We want the strain along [0001] under uniaxial stress at which Al2GaInO6 (R3) has a density of 5.484 g/cm³, to within 0.005 g/cm³. To find it we run SevenNet-l3i5 in SevenNet at several settings. Only -1.6, -0.8, 0, +0.8 and +1.6 % are available as settings for a run.

Our first setting is 0 %. It gives 5.499 g/cm³.

Our last value was too high, and since stretching a crystal usually lowers its density, we know where to look next. The run at +1.6 % gives 5.448 g/cm³.

Fitting a straight line to the last two runs gives an estimate of about +0.47 %. We take +0.8 %, as close as we can get, and obtain 5.474 g/cm³.

Between the neighbouring settings 0 % and +0.8 % the result passes through 5.484 g/cm³, but neither run lands within the tolerance. The nearest is +0.8 % with 5.474 g/cm³. A straight line between the two results puts the crossing at about +0.48 %. No setting is found.